The question here is which shear strain between [1-100] and [11-20] gives AlBPN (P-6m2) a minimum direct gap of 1.637 eV, to within 0.005 eV. Calculations with HSE06@PBE, run in GPAW, are used to answer it. Before these calculations, the crystal structures had been relaxed with PBE+D3(BJ). We can perform runs at 0, +1.5, +3 and +4.5 %, but at no other settings.

The first run, at 0 %, gives 1.587 eV. At the outer end of the range, the first run fell short of the target. This leaves one direction open, and the protocol continues with +1.5 %. The value obtained there is 1.605 eV.

From the last two results a linear estimate of +4.2 % follows. The nearest available setting to this is +4.5 %, which gives 1.684 eV. A straight line through the last two runs reaches the target at about +2.7 %. The nearest available setting is +3 %, which gives 1.640 eV. The result lies close enough to the target of 1.637 eV, and the search stops after four runs.